Here the search runs over 15 crystals of four elements: the aim is a band gap of 1.4 eV, within 0.1 eV, and each candidate is calculated on its own with PBE in the unnamed plane-wave code.

The candidates and their known values of mean atomic mass are these:

```
candidate,structure,mean atomic mass (u)
Zr2GeSnO8,I-42m,41.8
Ni7IrSi6Ge2,Pm,57.3
LuYAl2O6,Imm2,41.4
ZnHgTeSe,R3m,118.1
ScZn2Ga3O8,R-3m,36.6
K2Li2GeSe4,Fddd,53.4
Zn4Ni2PdPt,Pmmm,85.1
LiLa2MgAg4,P4/mmm,92.6
ScAl3In2N6,P3m1,36.6
MgHfTlAg,F-43m,128.8
La2Lu2Y2O9,P3m1,63.3
BaSnSO2,P4/mmm,64.0
BaSrTa2O6,Amm2,68.3
AlGaSbAs,I2_12_12_1,73.3
YScGaN3,Imm2,40.9
```

Earlier results for crystals of four elements show that those with a higher mean atomic mass mostly have a smaller band gap, which helps to guide the choice.

1. For Ni7IrSi6Ge2, the first crystal calculated, the band gap is 0.0 eV.
2. That is too low, so the next candidate should have a lower mean atomic mass: ScZn2Ga3O8, with 36.6 u. It gives 2.4 eV.
3. Joining the last two results with a straight line gives a mean atomic mass of about 45.2 u for the target, and among the remaining crystals Zr2GeSnO8 (41.8 u) lies nearest. Its result is 2.3 eV.
4. Too high, so we turn to a higher mean atomic mass, choosing K2Li2GeSe4 (53.4 u), which gives 1.4 eV.

With that result, the search has found its crystal, after four runs.